At what biaxial strain in the plane normal to [001] does the shortest interatomic distance of CsSnI3 (cubic perovskite) reach 2.979 Å, to within 0.004 Å? This is answered with a series of LDA calculations in the unnamed plane-wave code. Runs are possible at -2.4, -1.8, -1.2, -0.6 and 0 % and at no other setting.

We start at 0 %, which gives 3.015 Å.

At this point the result is too high. It is known that stretching a crystal usually moves its atoms apart, so the search moves to -1.2 %, obtaining 2.979 Å. As this falls within the tolerance, the search is complete after two runs.